### Pressure required for a given minimum direct gap of Al2GaBN4 (Pm)

Calculations with revPBE+D3(BJ), carried out in VASP 6.6.1, are used to find the pressure that brings the minimum direct gap of Al2GaBN4 (Pm) to 3.405 eV, within 0.020 eV. Relaxed structures served as input, obtained beforehand with PBE. Runs exist for 0, 3, 6 and 12 GPa only.

At 0 GPa, the starting point, the result is 3.213 eV. Too low a value at the very first setting, which lies at one end of the range, leaves settings on one side only. Of these, 3 GPa is tried next and gives 3.312 eV. The last two runs, joined by a straight line, point to roughly 5.8 GPa. 6 GPa is the closest setting available and yields 3.403 eV. That result meets the target of 3.405 eV within the tolerance, so no further runs are needed.